Goal: find the pressure at which the lattice parameter b of HfTiMo2 (P2/m) equals 4.3231 Å to within 0.0020 Å. Method: PBEsol calculations in VASP. Runs can be done at 0, 1.5, 3, 4.5 and 6 GPa, and at no other setting.

The first setting tried is 0 GPa, which gives 4.3313 Å. At this point the result is too high. It is known that pressure usually shortens the lattice parameters. Applying this, the next setting is 1.5 GPa, and the run gives 4.3217 Å.

The result meets the target of 4.3231 Å within the tolerance. The search stops here. Exactly 4.3231 Å would lie at about 1.28 GPa, by interpolation between the runs.